### Tuning the density of SiGe3 (R3m) by biaxial strain in the (10-10) plane

Aim: the biaxial strain in the (10-10) plane that brings the density of SiGe3 (R3m) to 4.84 g/cm³, within 0.01 g/cm³. Method: PET-OMAD-S in UPET. I can run the calculations only at the following settings: -3, -2, -1 and 0 %.

I begin with a run at 0 % and obtain 4.65 g/cm³. The last run left the value too low. Given that stretching a crystal usually lowers its density, the next setting should be −2 %. With it I get 4.78 g/cm³. Drawing a straight line through the last two runs puts the target at roughly −2.9 %. I take −3 %, the nearest available, and get 4.84 g/cm³. This meets the target of 4.84 g/cm³: at −3 %, the value is 4.84 g/cm³. The search took three runs.